Which of 13 crystals of three elements has a minimum direct gap of 2.75 eV, within 0.10 eV? To answer this, the minimum direct gap was calculated for one candidate at a time with r2SCAN+rVV10 in the unnamed plane-wave code. Listed below is the mean nearest-neighbour distance for each candidate, as known from earlier calculations.

\begin{tabular}{lrr}
\hline
candidate & structure & mean nearest-neighbour distance (Å) \\
\hline
Pb2SeS & R-3m & 3.0018 \\
Ca2SnO4 & Pbam & 2.1491 \\
SnPbAs2 & R3m & 2.6455 \\
MgZnO2 & R-3m & 2.1033 \\
ZnSnO2 & P4/nmm & 2.0532 \\
SrNb6O16 & Amm2 & 1.9624 \\
ScInN2 & P4/mmm & 2.2798 \\
Y2Ge2O5 & P-3m1 & 2.2854 \\
CdCN2 & R-3m & 1.5108 \\
GaInAs2 & P3m1 & 2.5094 \\
ZrPbN2 & P3m1 & 2.1304 \\
ScInTe3 & Cmc2\_1 & 2.8069 \\
GeSn2N4 & I-42d & 1.9082 \\
\hline
\end{tabular}

Earlier results for crystals of three elements show that those with a larger mean nearest-neighbour distance mostly have a smaller minimum direct gap. This trend guided the choice of candidates.

1. First in line is ZnSnO2, yielding 1.58 eV.
2. Below target. Next is GeSn2N4, chosen for its smaller mean nearest-neighbour distance (1.9082 Å), with the result 1.07 eV.
3. With GeSn2N4, the result departs from the target instead of approaching it, so the mean nearest-neighbour distance cannot be the only factor. Since the value is below the target, the next choice is CdCN2, whose mean nearest-neighbour distance is smaller at 1.5108 Å. The result is 2.75 eV.

This crystal is therefore the one sought, and the search ends here.